Which of 11 crystals of four elements has a maximum zone-centre phonon frequency without LO shift of 394 cm⁻¹, within 20 cm⁻¹? I worked through them one at a time with MACE-MPA-0 calculations in MACE. For each candidate I already had the mean atomic mass, shown in this table.

| candidate | structure | mean atomic mass (u) |
|---|---|---|
| Hf2FeCuO6 | R3 | 57 |
| Hf2Ti2VN5 | C2/m | 57 |
| SrHfAl2O6 | P-3m1 | 42 |
| Zr2TiNbO8 | P-4m2 | 38 |
| CoPd2PtSi4 | Pm | 72 |
| TiPt3Si3Ge | Pm | 99 |
| SrHfAl2O6 | Imm2 | 42 |
| Sr2NbBiO6 | I4/m | 57 |
| SrZr2PbO6 | I-42m | 57 |
| MnFeNiPt | P4/mmm | 91 |
| Al2In4Sb3P3 | P3m1 | 81 |

Among crystals of four elements, a higher mean atomic mass has mostly gone with a lower maximum zone-centre phonon frequency without LO shift in earlier results. I relied on that when picking candidates. The first candidate is SrHfAl2O6 (P-3m1), and its maximum zone-centre phonon frequency without LO shift comes out as 927 cm⁻¹. With the value too high, the next candidate is MnFeNiPt, with a higher mean atomic mass (91 u). It yields 259 cm⁻¹. A linear estimate from the last two results gives a mean atomic mass of roughly 81 u, so I went with Al2In4Sb3P3 (81 u), the closest left, and got 399 cm⁻¹. So this crystal is the answer, after three runs.